At what strain along [100] under uniaxial stress does the volume per atom of Mg2Zn3O5 (Imm2) come to 12.241 Å³, within 0.010 Å³? This is settled by calculations with MACE 0.3.16 using MACE-MPA-0. Because runs can be performed only at -4.5, -3, -1.5 and 0 %, the discussion that follows is confined to these settings.

Starting at −4.5 %, one obtains 12.091 Å³. The result so far was too low, and since stretching a crystal usually gives it more volume, the next run used −3 %, which gave 12.167 Å³.

Drawing a straight line through the last two points suggests roughly −1.5 %, so the run is made at the nearest setting, −1.5 %, which yields 12.236 Å³. Since this meets the target of 12.241 Å³ within the tolerance, the search ended here, having required three runs in all.